The aim is to find the pressure at which the lattice parameter a of ScVSbP (P6_3mc) reaches 3.526 Å, within 0.009 Å. Calculations with PET-MAD-S 1.6 in UPET are used to answer this. Runs can be carried out at 0, 5, 10, 15 and 20 GPa, and at no other settings.

A first calculation is made at 0 GPa and gives 3.634 Å.

As the result is too high and pressure usually shortens the lattice parameters, the search moves to 10 GPa. That run gives 3.527 Å.

With this value inside the tolerance, no further runs are needed.